The question is which of 9 crystals that contain aluminium has a formation energy of -2.94 eV/atom, within 0.09 eV/atom. I calculated the formation energy with PBE+U in VASP, one candidate at a time. The mean atomic mass is already known for every candidate:

```
candidate	structure	mean atomic mass (u)
Mn2AlO5	Cmcm	27.1
GdCr4Al8	I4/mmm	44.7
Ba4EuAl2Si7	C2/m	68.0
Gd3AlCu8	P6_3/mmc	83.9
Al3Fe2AgO8	R3m	30.6
VAlO3	R-3	25.2
Eu4Mg15AlCu4	Cmmm	52.2
Mn4Al2In3O14	P321	36.6
ZnAl2Fe2O7	C2/c	28.6
```

Among crystals that contain aluminium, the earlier data show mean atomic mass and formation energy mostly rising together: a higher mean atomic mass usually means a higher formation energy. The choice of candidates follows that.

Gd3AlCu8 comes first, at -0.20 eV/atom. That's above the target. Next is Mn4Al2In3O14, whose mean atomic mass is lower at 36.6 u, and it gives -2.09 eV/atom. Too high. Moving to a lower mean atomic mass, the next candidate is Mn2AlO5 (27.1 u), which gives -2.33 eV/atom. That's too high, so next is a crystal with a lower mean atomic mass: VAlO3, at 25.2 u. It gives -2.96 eV/atom. This one meets the target of -2.94 eV/atom, so the search ends here after four runs.